**Finding the strain along [001] under uniaxial stress at which NaCrO2 (C2/m) reaches a target effective hole mass**

For NaCrO2 (C2/m), which strain along [001] under uniaxial stress brings the effective hole mass to 2.42 mₑ, within 0.01 mₑ? We calculate it with r2SCAN, using VASP 6.6.1. We used structures already relaxed with PBEsol and did not relax them again. Any run has to use one of -1.5, 0, +1.5 and +3 %. Settings in between are not available.

The first run, at 0 %, gives 2.45 mₑ.

That is too high. One run does not tell us which way to go, so we try +3 % next and get 2.54 mₑ.

From the last two runs, a straight line gives about -1.0 %. Closest available is -1.5 %, which gives 2.41 mₑ.

That is inside the tolerance. No further runs are needed.

All the runs so far appear below, from first to last.

| strain (%) | hole mass (mₑ) |
|---|---|
| 0 | 2.45 |
| 3 | 2.54 |
| -1.5 | 2.41 |